**Search among crystals of space group R-3m for a wanted elastic constant C12**

Here the question is which of 12 crystals of space group R-3m reaches an elastic constant C12 of 19.4 GPa within 4.0 GPa, answered by calculating one candidate at a time with PET-MAD-S 1.6+D3(BJ) in UPET 0.3.1. Listed below is the volume per atom for each candidate, as known from earlier calculations.

| candidate | volume per atom (Å³) |
|---|---|
| ScInS2 | 22.434 |
| AlP | 21.050 |
| BaHgCl2F2 | 25.392 |
| SrCaI2F2 | 27.435 |
| NaPF4 | 11.758 |
| B6Sb | 10.141 |
| KCoO2 | 10.893 |
| Si3Ge3N8 | 8.899 |
| BaZnCl2F2 | 23.155 |
| BaCdCl2F2 | 24.078 |
| SrPbI2F2 | 28.644 |
| NaSbF4 | 13.927 |

Since, for crystals of space group R-3m, a larger volume per atom has mostly been found together with a lower elastic constant C12, this trend served as a guide for the choice.

First in line is BaZnCl2F2, yielding 102.5 GPa. Too high. A crystal with a larger volume per atom is chosen, SrPbI2F2 (28.644 Å³), and gives 18.0 GPa. Hence this crystal is the one being looked for, and no further candidates need to be examined.